**Screening crystals of three elements for a given band gap**

Which of 10 crystals of three elements has a band gap of 0.624 eV, within 0.090 eV? We calculate the band gap one candidate at a time with PBEsol in GPAW 26.7.0. For each candidate, the volume per atom is known from earlier calculations and is shown below.

| candidate | structure | volume per atom (Å³) |
|---|---|---|
| LaYO3 | P-3m1 | 14.6 |
| SrCaH4 | P4/nmm | 14.5 |
| KSnH3 | cubic perovskite | 15.7 |
| AlIn2P3 | I-4m2 | 23.6 |
| RbBSe3 | P2_1/c | 26.3 |
| Hf3VO8 | P-4m2 | 10.5 |
| RbKS | P4/nmm | 32.4 |
| IrSbTe | P2_13 | 21.7 |
| Nb3Si4As2 | C222 | 14.9 |
| MgMnTe2 | P-4m2 | 31.8 |

In earlier results for crystals of three elements, the volume per atom and the band gap mostly rose together, with a larger volume per atom matching a larger band gap. This informs which candidate comes next. The first candidate is RbKS, and its band gap comes out as 2.180 eV. Too high. The next choice is AlIn2P3, whose volume per atom of 23.6 Å³ is smaller, and its result is 1.276 eV. From the last two results, a linear estimate points to a volume per atom of roughly 17.3 Å³. Among those left, KSnH3 is closest with 15.7 Å³. It returns 0.000 eV. A straight line through the last two results puts the target at a volume per atom of about 19.6 Å³. Of the remaining candidates, IrSbTe comes nearest (21.7 Å³), and it gives 0.555 eV. The result is close enough to 0.624 eV, and this crystal completes the search.